## Which value of the strain along [001] under uniaxial stress gives GaAs (zinc blende) the wanted isotopically pure lattice thermal conductivity at 300 K

Using PET-OMAD-S+D3(BJ) in UPET, we searched for the strain along [001] under uniaxial stress at which GaAs (zinc blende) has an isotopically pure lattice thermal conductivity at 300 K of 34.70 W/(m K), within 0.10 W/(m K). Only -1.5, 0, +1.5 and +3 % are available as settings for the runs.

A first calculation at 0 % yields 35.28 W/(m K). Since the result is too high, we tried +1.5 % to see the trend. It gives 34.63 W/(m K). The target was 34.70 W/(m K), and this result is within the tolerance. The search ended after two runs.